The task is to find, among 16 crystals that contain nitrogen, a crystal with a bulk modulus of 228.63 GPa, to within 10.00 GPa. Each candidate is calculated separately with PET-OMat-S in UPET. For each candidate the volume per atom is already known from previous calculations, as shown below.

```
candidate             volume per atom (Å³)
Co3PbN (Pm-3m)                      12.188
SrMgZnN2 (P2/m)                     14.244
HfCrN2 (P-3m1)                      10.682
TiW3CN3 (P3m1)                      10.309
TiTaNbN3 (P-62m)                    11.212
ZrW5N6 (P-31m)                      10.515
Hf5PCN3 (Cm)                        13.124
Zr2Hf2NbN5 (R-3m)                   11.732
V6PN2 (P-31c)                       11.837
Sc3Al3GaIn4BN12 (P3)                12.873
BaLi4N2 (I4_1/amd)                  15.201
ScAl2GaN4 (P4mm)                     9.664
YSc3GaN5 (Cm)                       11.957
Ta3NbN4 (Pmm2)                      10.998
Al6P5N (P31m)                       18.674
RuW3N4 (P3m1)                       11.766
```

Earlier results for crystals that contain nitrogen show that those with a larger volume per atom mostly have a lower bulk modulus. This guides the choice of the next candidate.

First we calculate Al6P5N: the bulk modulus is 92.32 GPa.

The value is too low. BaLi4N2, with a smaller volume per atom of 15.201 Å³, comes next and gives 51.81 GPa.

The rule of thumb fails for BaLi4N2, whose result moved away from the target. Since the volume per atom is not the only factor, we keep searching. Since the value is below the target, the next choice is HfCrN2, whose volume per atom is smaller at 10.682 Å³. The result is 223.04 GPa.

This crystal meets the target of 228.63 GPa, and the search stops here.